At what biaxial strain in the (001) plane does ZrTi2FeNi2 (P2_1/m) reach a mean nearest-neighbour distance of 2.4895 Å, to within 0.0007 Å? Calculations with PBEsol in VASP answer this. The runs are restricted to -1, 0, +1 and +2 %. No other settings can be used.

The search begins with a run at 0 %, giving 2.4876 Å. That is too low, and a single run does not show which way to go, so a second run is made at -1 %. It gives 2.4909 Å. The target of 2.4895 Å sits between the values for the adjacent settings -1 % and 0 %, and neither lies within the tolerance. The search therefore stops with no setting found. The best of the two is -1 %, at 2.4909 Å, and linear interpolation suggests the target would be reached at about -0.6 %.